**Finding the biaxial strain in the (001) plane that gives Mg3As2 (Pn-3m) a set mean nearest-neighbour distance**

At which biaxial strain in the (001) plane would the mean nearest-neighbour distance of Mg3As2 (Pn-3m) come to 2.6889 Å, within 0.0020 Å? We answered this with r2SCAN runs in the unnamed plane-wave code. The search was limited to the settings for which runs were possible, namely 0, +0.8, +1.6 and +2.4 %.

We started at 0 %, which gave 2.6686 Å. The value was too low. Since stretching a crystal usually moves its atoms apart, the next run used +0.8 %, which gave 2.6787 Å. A straight line through the last two runs reached the target at about +1.61 %. The nearest available setting was +1.6 %, which gave 2.6889 Å. It was within the tolerance, so the search stopped there.

For reference, the table gives every run in the order it was made.

<table>
<tr><th>strain (%)</th><th>mean nearest-neighbour distance (Å)</th></tr>
<tr><td>0</td><td>2.6686</td></tr>
<tr><td>0.8</td><td>2.6787</td></tr>
<tr><td>1.6</td><td>2.6889</td></tr>
</table>